# A screen of films with (11-20) faces for a chosen ionisation energy

We screened 13 films with (11-20) faces for an ionisation energy of 4.59 eV, within 0.10 eV, by calculating one candidate at a time with PBEsol in Quantum ESPRESSO.

For each candidate, the mean nearest-neighbour distance had been obtained in earlier calculations. These values are shown below.

```
candidate,crystal structure,film,mean nearest-neighbour distance (Å)
Al3GaO6(11-20),R-3,7.3 Å,1.8110
In2TeC(11-20),R3m,5.9 Å,2.3254
CdAs2O6(11-20),P-31m,4.9 Å,1.8056
Ga2In2SbAsN2(11-20),–,"7 Å, Sb at the surface",2.1680
BiP(11-20),R3m,6.1 Å,2.5886
ZnCdHgSe3(11-20),P3m1,10.5 Å,2.5131
Cd2PI(11-20),R3m,4.3 Å,2.5386
GaInSb2(11-20),P3m1,6.7 Å,2.6843
KTiSe2(11-20),R3m,3.7 Å,2.6989
BaTaSbO6(11-20),P312,8.1 Å,2.0061
LiGaO2(11-20),R-3m,5.8 Å,1.9119
Zn3BeSeS3(11-20),R3m,5.6 Å,2.2023
ZnIn4P4S(11-20),R3m,6.2 Å,2.4494
```

Among films with (11-20) faces, a larger mean nearest-neighbour distance had mostly gone with a lower ionisation energy in earlier results, and this was used to select the next candidate.

First, 7.30 eV was obtained for BaTaSbO6(11-20). To lower the result, we selected KTiSe2(11-20), whose mean nearest-neighbour distance of 2.6989 Å was larger, and obtained 3.51 eV. Drawing a straight line through the last two results gave an estimated mean nearest-neighbour distance of about 2.5015 Å. The closest remaining candidate was ZnCdHgSe3(11-20), with 2.5131 Å, which gave 5.52 eV. From a straight line through the two latest results, the target was expected near a mean nearest-neighbour distance of 2.5991 Å. We therefore calculated BiP(11-20), with 2.5886 Å, and obtained 4.61 eV. The search among crystals ended here, as this candidate matched the target within the tolerance.